A search over the biaxial strain in the (100) plane for the mean nearest-neighbour distance of Si2GeN4 (Pm)

The mean nearest-neighbour distance of Si2GeN4 (Pm) depends on the biaxial strain in the (100) plane, and the task is to find the setting at which it equals 1.721 Å within 0.002 Å. All calculations use LDA in VASP. It should be kept in mind that the runs are restricted to the settings -3.6, -2.4, -1.2 and 0 %.

At 0 %, the first run gives a value of 1.741 Å. So far the value is too high. Since stretching a crystal usually moves its atoms apart, the next setting should lie on the side that corrects this, and -1.2 % was chosen. It gave 1.734 Å. A linear estimate from the last two points puts the target at roughly -3.4 %. The next run is therefore made at -3.6 %, the nearest available setting, and gives 1.718 Å. The target lies between the results at -3.6 % and -1.2 %, so the next run is made at -2.4 %, between the two. It gives 1.726 Å. Between the neighbouring settings -3.6 % and -2.4 %, the result passes through the target of 1.721 Å, but neither setting itself lies within the tolerance. A straight line between their results suggests the target would be reached at about -3.1 %. The closest actual result is that of -3.6 %, namely 1.718 Å.